Which of these 9 crystals of space group Cmcm that contain selenium comes to a formation energy of -0.60 eV/atom within 0.02 eV/atom? Candidates are taken one at a time, with rev-vdW-DF2 calculations in VASP. From earlier work, the mean nearest-neighbour distance of each candidate is as follows.

```json
[
  {"candidate": "MnSeO4", "mean nearest-neighbour distance (Å)": 1.7493},
  {"candidate": "AgBiSeCl2", "mean nearest-neighbour distance (Å)": 2.7289},
  {"candidate": "GeSe", "mean nearest-neighbour distance (Å)": 2.5294},
  {"candidate": "Ti2TeSeC", "mean nearest-neighbour distance (Å)": 2.3369},
  {"candidate": "PbSe", "mean nearest-neighbour distance (Å)": 2.8458},
  {"candidate": "TiSe5", "mean nearest-neighbour distance (Å)": 2.5221},
  {"candidate": "CuBiSeCl2", "mean nearest-neighbour distance (Å)": 2.6336},
  {"candidate": "SnSe", "mean nearest-neighbour distance (Å)": 2.7410},
  {"candidate": "Pb3SeO6", "mean nearest-neighbour distance (Å)": 1.9890}
]
```

The choice is steered by earlier results for crystals of space group Cmcm that contain selenium, in which mean nearest-neighbour distance and formation energy mostly rise together, a larger mean nearest-neighbour distance going with a higher formation energy.

A first run on SnSe returns a formation energy of -0.47 eV/atom.

As the result is above the target, the next candidate should have a smaller mean nearest-neighbour distance. TiSe5, at 2.5221 Å, comes out at -0.59 eV/atom.

That is the one. Two runs in all.